**Matching of a target ionisation energy within a set of films that contain aluminium**

The task is to identify which of 13 films that contain aluminium has an ionisation energy of 5.182 eV within 0.100 eV. Candidates are calculated one after another with PBE, using SIESTA 5.4.2. Prior to these calculations, all structures had been relaxed with PBEsol.

Earlier calculations provide the band gap of every candidate, as summarised in the table below.

```
candidate,crystal structure,film,band gap (eV)
InAlN2(11-20),P3m1,5.0 Å,0.78
AlIn2Cu3O6(010),C2/m,14.2 Å,0.41
Al2O3(001),C2/m,16.4 Å,2.90
Al3InO6(0001),–,"9 Å, In at the surface",2.15
Al6SbAs5(10-10),P31m,12.2 Å,1.42
Al2BN3(10-10),–,"8 Å, B at the surface",3.35
AlInCdO4(11-20),R3m,5.0 Å,1.01
YScAlN3(11-20),P3m1,4.8 Å,0.61
Al2SiGeO7(010),Cm,11.8 Å,2.82
AlGaIn2As4(010),Cm,6.2 Å,0.38
AlInO3(11-20),R3c,5.2 Å,1.68
AlGaAsP(010),Pmc2_1,13.6 Å,1.05
AlFeF5(100),Immm,3.6 Å,0.54
```

For films that contain aluminium, a larger band gap has been found in earlier results to go mostly with a higher ionisation energy, and the selection was guided accordingly. The first candidate is AlInO3(11-20), for which an ionisation energy of 6.392 eV is obtained. This result is too high, so a crystal with a smaller band gap is taken next: YScAlN3(11-20), with a band gap of 0.61 eV. It gives 3.155 eV. From a linear estimate, a band gap of about 1.28 eV is expected to give the target. The calculation is therefore performed for Al6SbAs5(10-10) (1.42 eV), the closest remaining candidate, giving 5.113 eV. As this value lies within the tolerance of the target, the search among the crystals was concluded with this candidate.